We search 9 crystals that contain sulfur for a density of states near the Fermi level of 0.59 states/eV per atom. The tolerance is 0.02 states/eV per atom. Candidates are calculated one after the other with r2SCAN in the unnamed plane-wave code. The structures come from an earlier relaxation with PBEsol.

Below, each candidate appears with its known mean atomic mass.

\begin{tabular}{lrr}
\hline
candidate & structure & mean atomic mass (u) \\
\hline
NiS & NiAs type & 45 \\
Hg2TeS & Pmmn & 140 \\
CuS & NiAs type & 48 \\
Hf2TiS6 & Immm & 66 \\
Rb2VCS & P-6m2 & 53 \\
Zr2CS & P6\_3/mmc & 57 \\
Zn2SeS & R-3m & 60 \\
TaVS5 & Pm & 56 \\
Cd4As2S & P3m1 & 90 \\
\hline
\end{tabular}

This trend holds for crystals that contain sulfur in earlier results: a higher mean atomic mass mostly means a lower density of states near the Fermi level. It guides the next choice.

1. The search begins with CuS, which gives 0.69 states/eV per atom.
2. This is too high, so a crystal with a higher mean atomic mass is next: Zn2SeS, with 60 u. It gives 0.12 states/eV per atom.
3. By a straight line through the last two points, the target lies near a mean atomic mass of 50 u. We take Rb2VCS, with 53 u, and obtain 0.58 states/eV per atom.

The result is close enough to 0.59 states/eV per atom, so this is the crystal looked for.